At which biaxial strain in the (0001) plane does the in-plane stress of ZnSe (wurtzite) come to -2.694 GPa, within 0.300 GPa? The question was answered with PET-MAD-S 1.6 calculations carried out in UPET. Runs are available at -2, -1, +1 and +2 % and at no other settings, which means the setting in question can only be one of these.

Starting at -1 %, the calculation gives -1.280 GPa.

It is known that more stretching needs more tensile stress. With the current value too high, this pointed the search toward -2 %, and the run there gave -2.667 GPa. That is close enough to -2.694 GPa to fall within the tolerance, and no further runs were needed.